Which of 14 crystals that contain sodium has a density of 1.376 g/cm³, within 0.200 g/cm³? Calculations with PBEsol in VASP answer this, one candidate at a time. The mean atomic mass is already known for every candidate and is listed in the table below.

\begin{tabular}{lr}
\hline
candidate & mean atomic mass (u) \\
\hline
NaF (rock salt) & 20.99 \\
NaI (rock salt) & 74.95 \\
NaI (NiAs type) & 74.95 \\
NaRhTe (P-6m2) & 84.50 \\
NaH (P6\_3/mmc) & 12.00 \\
NaHgH3 (P2/c) & 45.32 \\
NaHF2 (R-3m) & 15.50 \\
NaVS3 (cubic perovskite) & 34.02 \\
NaSrCl3 (Pna2\_1) & 43.39 \\
NaSnI3 (cubic perovskite) & 104.48 \\
NaScSe2 (P4/mmm) & 56.47 \\
Na2GaTlF6 (Fm-3m) & 43.41 \\
NaH (Cmcm) & 12.00 \\
NaHI (P4/nmm) & 50.30 \\
\hline
\end{tabular}

Previous calculations on crystals that contain sodium indicate that the density is mostly higher where the mean atomic mass is higher. This relation, limited to crystals that contain sodium, is used to choose the next candidate. Taking NaSrCl3 as the first candidate, we obtain a density of 2.718 g/cm³. As the last result is too high, we move to NaHF2, whose mean atomic mass is lower at 15.50 u, and obtain 2.164 g/cm³. Being too high, this points towards a lower mean atomic mass. The candidate NaH (P6_3/mmc), with a mean atomic mass of 12.00 u, gives 1.220 g/cm³. With this value inside the tolerance, the crystal in question has been found.